From a set of 11 films with (110) faces, a crystal with an ionisation energy of 8.65 eV, within 0.10 eV, is to be found. For this, HSE06@PBE calculations in GPAW are carried out on one candidate after another. The geometries were not optimized with the present method. They had been relaxed with PBEsol in advance. Values of the band gap from earlier calculations are available for all candidates and are collected below.

```
candidate         crystal structure                     film  band gap (eV)
TlI(110)                          –  15 Å, Tl at the surface            2.0
Li4PC2N3(110)                  Amm2                    8.0 Å            4.0
BN(110)                 zinc blende                   19.1 Å            4.0
SrF2(110)                  fluorite                    6.1 Å            7.2
MgSiP2(110)                   I-42d                    8.1 Å            1.8
CaGeN2(110)                   I-42d                    7.7 Å            3.2
Li3Al3H2F10(110)                  –    9 Å, H at the surface            7.1
Rb2IBr(110)                  P4/mmm                   14.2 Å            5.0
Y2Si2O7(110)                   C2/m                    5.4 Å            5.4
Ga5As2P3(110)                     –  10 Å, As at the surface            1.4
GaN(110)                zinc blende                    4.8 Å            2.4
```

In earlier results for films with (110) faces, the ionisation energies and band gaps mostly rise together: a larger band gap goes with a higher ionisation energy. The search draws on this.

1. The first crystal taken up is MgSiP2(110), and its ionisation energy is found to be 5.86 eV.
2. This is below the target, so a crystal with a larger band gap is taken next. The choice is Li3Al3H2F10(110), whose band gap is 7.1 eV, and it gives 8.64 eV.

This satisfies the tolerance, so the crystal is the one sought. The search required two runs in total.